**The electronic permittivity of AlBN2 (P3m1) as a function of the strain along [0001] under uniaxial stress**

For AlBN2 (P3m1), the goal is an electronic permittivity of 4.975 within 0.006, and PBEsol calculations in VASP are used to find the strain along [0001] under uniaxial stress that achieves it. Only the settings -1.2, 0, +1.2 and +2.4 % were available for the calculations, and any answer must be drawn from them.

We begin at 0 %, which yields 4.936.

That value falls short of the target, but one run alone does not tell which way to move, so we add a run at -1.2 %, which gives 4.900.

A linear estimate from the last two runs points to about +1.3 %, so we run at +1.2 %, the closest available setting, and obtain 4.977.

This lies within the tolerance, so the search ends here.